Setting the mean nearest-neighbour distance of ZrB2 (P6/mmm) through the biaxial strain in the (0001) plane

At what biaxial strain in the (0001) plane does the mean nearest-neighbour distance of ZrB2 (P6/mmm) come to 2.033 Å, within 0.003 Å? The runs below, done with PBE in GPAW, answer this. Keep in mind that we can run it at -3.6, -2.4, -1.2 and 0 %, and at no other setting.

At 0 %, the first calculation gave 2.067 Å. The value so far is too high. Since stretching a crystal usually moves its atoms apart, the next setting belongs on the side that corrects this, so I tried -1.2 %, which gives 2.050 Å.

A linear estimate from the last two runs gives about -2.4 %. The next run was therefore at -2.4 %, the nearest available setting, with a result of 2.033 Å. That meets the target within the tolerance, so there was no need to go further. In all, the search used three runs.